## A search among films with (0001) faces that contain silicon for a given work function

The goal is a work function of 4.272 eV, within 0.030 eV. We test 11 films with (0001) faces that contain silicon one by one, using PBEsol in Quantum ESPRESSO 7.5. The mean nearest-neighbour distance of the candidates, from earlier calculations, is listed below.

| candidate | crystal structure | film | mean nearest-neighbour distance (Å) |
|---|---|---|---|
| Zr6SiCN2(0001) | – | 10 Å, Si at the surface | 2.27 |
| PtRh2Si2(0001) | – | 10 Å, Pt at the surface | 2.38 |
| NbSi2(0001) | P6_422 | 11.0 Å | 2.57 |
| WSi2(0001) | P6_222 | 8.8 Å | 2.49 |
| Rh3Si2(0001) | – | 10 Å, Rh at the surface | 2.39 |
| CoRh2Si2(0001) | – | 10 Å, Co at the surface | 2.35 |
| Mo6SiSn(0001) | – | 9 Å, Si at the surface | 2.64 |
| Co3Si(0001) | P6_3/mmc | 5.9 Å | 2.41 |
| TaSi2(0001) | P6_222 | 8.7 Å | 2.58 |
| MoSi2(0001) | P6_222 | 13.1 Å | 2.50 |
| VSi2(0001) | P6_222 | 8.5 Å | 2.46 |

The choice follows a trend from earlier results for films with (0001) faces that contain silicon: where the mean nearest-neighbour distance is larger, the work function is mostly smaller.

The first candidate is PtRh2Si2(0001). Its work function comes out at 4.900 eV.

This is too high, so a crystal with a larger mean nearest-neighbour distance is next: TaSi2(0001), with 2.58 Å. It gives 4.261 eV.

This crystal matches the target of 4.272 eV. No further candidates are needed.